We are looking for a crystal among 8 sheets that contain molybdenum with an in-plane Young's modulus of 60.91 N/m, give or take 3.00 N/m. Each candidate is calculated in turn with MACE-MPA-0 in MACE 0.3.16.

From previous calculations, we already know the mean nearest-neighbour distance of every candidate. They are listed below.

```json
[
  {"candidate": "TaMoTe4", "mean nearest-neighbour distance (Å)": 2.7729},
  {"candidate": "WMoS4", "mean nearest-neighbour distance (Å)": 2.4146},
  {"candidate": "Mo2SeS3", "mean nearest-neighbour distance (Å)": 2.4415},
  {"candidate": "WMoSe4", "mean nearest-neighbour distance (Å)": 2.5551},
  {"candidate": "NbMoTe4", "mean nearest-neighbour distance (Å)": 2.7677},
  {"candidate": "MoSe2", "mean nearest-neighbour distance (Å)": 2.5478},
  {"candidate": "MoTe2", "mean nearest-neighbour distance (Å)": 2.7424},
  {"candidate": "WMoTe4", "mean nearest-neighbour distance (Å)": 2.7484}
]
```

For sheets that contain molybdenum, earlier results suggest that the mean nearest-neighbour distance and the in-plane Young's modulus tend to move in opposite directions: a larger mean nearest-neighbour distance mostly means a lower in-plane Young's modulus. That guides which candidate to try. Our first calculation is for MoTe2. The result is 82.38 N/m. To bring the value down, we choose a crystal with a larger mean nearest-neighbour distance, namely TaMoTe4 (2.7729 Å). The result is 62.29 N/m. This crystal meets the target of 60.91 N/m within the tolerance, and the search ends.